Sought is the biaxial strain in the (001) plane that brings the mean nearest-neighbour distance of SiGe2Sn3N8 (Pm) to 1.8792 Å, to within 0.0009 Å, as calculated with PET-OMat-S in UPET 0.3.1. The setting must be one of -2, -1, 0, +1 and +2 %, as no other runs are possible.

Run one is made at 0 % and gives 1.8773 Å. Next step: +2 %, chosen because the value is too low and stretching a crystal usually moves its atoms apart. This run gives 1.8866 Å. Since the target falls between the values at 0 % and +2 %, +1 % is tried, giving 1.8820 Å. As the target of 1.8792 Å sits between the results of the neighbouring settings 0 % and +1 % and neither is within the tolerance, no setting fits. 0 % is the closer of the two, at 1.8773 Å. Drawing a straight line between the two results, the target would be met at about +0.4 %.